**Finding the strain along [001] under uniaxial stress that gives TiNi2PtSi4 (Pm) a wanted mean nearest-neighbour distance**

The task is to find the strain along [001] under uniaxial stress at which the mean nearest-neighbour distance of TiNi2PtSi4 (Pm) reaches 2.3606 Å, within 0.0007 Å. We answer it with PBEsol calculations in VASP. Calculations are available only at -0.75, 0, +0.75 and +1.5 %, so the answer has to be chosen from among these settings.

The search opens with a run at 0 %, which gives 2.3621 Å. The result up to now is too high. It is known that stretching a crystal usually moves its atoms apart, so the setting should be changed in that sense, and we therefore try -0.75 %, obtaining 2.3585 Å. Although 2.3606 Å falls between the results for the neighbouring settings -0.75 % and 0 %, neither of them comes within the tolerance, so the search ends without a match. Of the two, 0 % comes closest with 2.3621 Å, and interpolating linearly between them puts the target near -0.31 %.